At which share of Zr replaced by Sn does the formation energy of Zr3GeO8 (I-42m) equal -2.975 eV/atom, within 0.080 eV/atom? PBE calculations in GPAW are used to answer this. Runs are available at 0, 33.3, 66.7 and 100 % and at no intermediate or further settings.

The run at 100 % is the first and gives -1.488 eV/atom. With the first run at the edge of the range giving too high a value, the search could only move in one direction. 66.7 % was therefore used next and gave -1.982 eV/atom. The last step did not go far enough, although the direction was correct. The run at 33.3 % gives -2.469 eV/atom. Continuing in the same direction to 0 % gives -2.988 eV/atom, as the previous step was too short. This is sufficiently close to the target of -2.975 eV/atom, so the search ends after four runs. An interpolation between the runs gives about 0.8 % for exactly -2.975 eV/atom.